Adjusting biaxial strain in the (111) plane to reach a chosen density in CoSi (CsCl type)

Goal: a density of 6.481 g/cm³ (tolerance 0.020 g/cm³) for CoSi (CsCl type), by adjusting the biaxial strain in the (111) plane. Method: PBE in VASP. My runs are restricted to a fixed set of settings, namely 0, +1.2, +2.4 and +3.6 %.

I started at 0 % and obtained 6.694 g/cm³. At this point the result is too high. I know that stretching a crystal usually lowers its density, so the next setting to try is +2.4 %. It gave 6.530 g/cm³. A straight line through the last two runs reaches the target at about +3.1 %. The nearest available setting is +3.6 %, which gave 6.434 g/cm³. This search stops without a setting that meets the tolerance. The target of 6.481 g/cm³ falls between the results of the adjacent settings +2.4 % and +3.6 %, and neither is close enough. The best available is +3.6 %, which gave 6.434 g/cm³. A linear estimate between them places the target at about +3.0 %.

The following table gives each run I performed, in the order in which it was done.

```
strain (%)  density (g/cm³)
0                     6.694
2.4                   6.530
3.6                   6.434
```